The aim is a density of 10.64 g/cm³ (tolerance 0.02 g/cm³) for ZrHf2TiN4 (P2/m), to be reached by adjusting the biaxial strain in the (001) plane. All runs are carried out with VASP 6.6.1 at the PBEsol level. Runs are limited to the following settings: -2, -1, 0, +1 and +2 %.

Starting at 0 %, the calculation yields 10.40 g/cm³. Because stretching a crystal usually lowers its density, a value that is too low indicates on which side the search should continue. Accordingly, -1 % is tried next, and 10.52 g/cm³ is obtained. A straight line through the last two runs reaches the target at about -2.0 %. The nearest available setting, -2 %, gives 10.64 g/cm³. Agreement with the target within the tolerance is reached, and the search is closed, three runs having been made.

All runs are summarised in the following table, in chronological order.

```
strain (%)  density (g/cm³)
0                     10.40
-1                    10.52
-2                    10.64
```